The candidates are 8 crystals of two elements. The goal is a minimum direct gap of 0.323 eV, within 0.070 eV. We calculate the minimum direct gap of one candidate after another, with WC in GPAW. Relaxation of the structures was done earlier, with LDA. The candidates and their known mean atomic mass are listed here.

| candidate | structure | mean atomic mass (u) |
|---|---|---|
| Ag2Se | Cmcm | 98.24 |
| GeC | R-3m | 42.32 |
| Si2Ge | P3m1 | 42.93 |
| GaSb | zinc blende | 95.74 |
| BaS | rock salt | 84.70 |
| SiC | R-3m | 20.05 |
| ZnO | P4_2/mnm | 40.69 |
| MgS | P6_3mc | 28.18 |

Earlier results for crystals of two elements help here. In these, the minimum direct gap is mostly smaller when the mean atomic mass is higher.

We begin with BaS and get 2.042 eV. Above the target. The next candidate, Ag2Se, has a higher mean atomic mass of 98.24 u. It gives 0.279 eV. This is the crystal we were looking for.